Among 14 crystals of space group I-42d, we want one whose band gap is 3.3 eV, within 0.1 eV. The band gap is calculated for each candidate in turn, with LDA in VASP 6.6.1.

Here is the mean nearest-neighbour distance of each candidate, taken from earlier calculations:

| candidate | mean nearest-neighbour distance (Å) |
|---|---|
| MgSiAs2 | 2.41 |
| Si2GeN4 | 1.75 |
| CdGeAs2 | 2.48 |
| TiZnN2 | 1.93 |
| GaAgTe2 | 2.64 |
| BeCN2 | 1.53 |
| ZnGeP2 | 2.32 |
| MgSiP2 | 2.31 |
| CuPN2 | 1.74 |
| Mg2SO | 2.09 |
| CaSiN2 | 1.91 |
| MgSiN2 | 1.83 |
| AlAgSe2 | 2.44 |
| Ga2SiS | 2.37 |

Earlier work on crystals of space group I-42d gives a useful rule of thumb: larger mean nearest-neighbour distance, mostly smaller band gap. That is what steers the next pick. First up is BeCN2, with a band gap of 3.8 eV. The result is above target, so a larger mean nearest-neighbour distance is called for. Si2GeN4 has 1.75 Å and comes out at 3.3 eV. This is the crystal we were looking for, so the search stops after two runs.